# Determination of the biaxial strain in the (100) plane at which Ni3IrSi4 (Pm) reaches a specified in-plane stress

The question addressed here is what biaxial strain in the (100) plane gives Ni3IrSi4 (Pm) an in-plane stress of -5.19 GPa, within 0.50 GPa. It is answered by a sequence of PBE calculations in VASP 6.6.1. Calculations are available only at the following settings: -2, -1, +1 and +2 %.

The initial setting is -1 %, and the corresponding result is -2.39 GPa.

So far the result is too high. It is known that more stretching needs more tensile stress. The search therefore moves to -2 %, which yields -5.10 GPa.

This lies within the tolerance around the target of -5.19 GPa, and the search ends after two runs.